This section determines the share of Ga replaced by Al that gives GaSb (zinc blende) a longitudinal speed of sound of 4.383 km/s, within 0.030 km/s, from PBEsol calculations in GPAW. The available settings are limited to 0, 25, 50, 75 and 100 %.

A first run at 100 % gives a value of 4.689 km/s. Since the first run starts from the edge of the range and gives too high a value, the search can only move one way. The run with 50 % follows and gives 4.387 km/s. This lies within the tolerance of the target, and the search ends here.